## FeCoNiPt (Pmmm): the biaxial strain in the (001) plane that gives a chosen Fermi velocity

Goal: the biaxial strain in the (001) plane at which the Fermi velocity of FeCoNiPt (Pmmm) reaches 3.26 ×10⁵ m/s, within 0.01 ×10⁵ m/s. Calculations use LDA in FLEUR. The crystal structures were relaxed beforehand with PBEsol. Calculations can be done for -1, 0, +1 and +2 % and for no other settings.

Run 1, at 0 %: 3.21 ×10⁵ m/s. This is too low. One run does not show which way to go, so a second run is made at -1 %. It gives 3.26 ×10⁵ m/s. The target was 3.26 ×10⁵ m/s. This result is within the tolerance. No further runs are needed.